The target is a formation energy of -1.66 eV/atom for In6WO12 (R-3), with a tolerance of 0.05 eV/atom. The setting varied is share of In replaced by Al. Each run is a PBE calculation in Quantum ESPRESSO. Calculations can be run at 0, 16.7, 50, 83.3 and 100 % and at no other settings.

First run: -2.13 eV/atom at 50 %. The value lies below the target. A second point is needed. At 100 %, the result is -2.67 eV/atom. A straight line through the last two runs reaches the target at about 6 %. The nearest available setting is 0 %. It gives -1.68 eV/atom. This lies close enough to the target of -1.66 eV/atom. The search stops after three runs.